Mean nearest-neighbour distance of ZnGa4CdO8 (F-43m) as a function of share of Ga replaced by Al

The share of Ga replaced by Al at which the mean nearest-neighbour distance of ZnGa4CdO8 (F-43m) reaches 1.9506 Å, within 0.0030 Å, is sought by calculations with MACE-MPA-0 in MACE 0.3.16. Only the settings 0, 25, 50, 75 and 100 % are available for runs.

The initial calculation is performed at 75 % and yields 1.9601 Å. This is too high, and one run does not show which way to go, so a second run is made at 25 %. It gives 1.9848 Å. From a straight line through the two most recent results, the target is expected near 94 %. At 100 %, the closest available setting, 1.9527 Å is obtained. This is within the tolerance, and the search ends after three runs.